Among 10 crystals that contain aluminium, I looked for one with a band gap of 2.363 eV, within 0.200 eV, calculating one at a time with HSE06 in the unnamed plane-wave code. For the geometries, I used structures relaxed with PBEsol.

Each candidate's mean atomic mass was known in advance:

| candidate | mean atomic mass (u) |
|---|---|
| Al2InCu3O6 (C2/m) | 38.0 |
| VAl2BiO6 (R3) | 41.0 |
| SrHfAl2O6 (I-42m) | 41.6 |
| LaAl3O6 (P3m1) | 31.6 |
| Al3Fe2Ni3 (Amm2) | 46.1 |
| Al2RuBiO6 (R3) | 46.0 |
| Ti4Al3CoCu8 (P4/mmm) | 52.5 |
| AlCuC2O6 (R-3) | 21.1 |
| AlN (zinc blende) | 20.5 |
| Al3Sb2P (P3m1) | 59.2 |

To choose, I relied on what earlier results show for crystals that contain aluminium: where the mean atomic mass is higher, the band gap is mostly smaller.

LaAl3O6 came first and gave 3.837 eV. That is too high, so the next candidate needed a higher mean atomic mass: VAl2BiO6, with 41.0 u. It gave 0.000 eV. The last two results, joined by a straight line, point to a mean atomic mass of about 35.2 u. Among those left, Al2InCu3O6 is closest with 38.0 u. Its result was 2.761 eV. Unfortunately, the search ended without finding it. What the results and the search rule point to is a mean atomic mass between 38.0 u and 41.0 u, and there is no untested candidate left in that range. The closest value was that of Al2InCu3O6, at 2.761 eV.